# Finding the pressure that gives Cr3Si (Pm-3n) a target mean nearest-neighbour distance

At what pressure does Cr3Si (Pm-3n) reach a mean nearest-neighbour distance of 2.311 Å, to within 0.003 Å? Calculations with SevenNet-0 in SevenNet 0.13.0 can settle this. The settings available are 0, 4, 8 and 16 GPa. No other values can be run.

The run at 0 GPa is the starting point, and it yields 2.326 Å.

The value so far is too high. Since pressure usually brings the atoms closer together, the next setting to try is 8 GPa, and that gives 2.298 Å.

A linear estimate from the last two runs says about 4.3 GPa. So the next run is at 4 GPa, the nearest available, giving 2.311 Å.

That is within the tolerance, so the search stops here.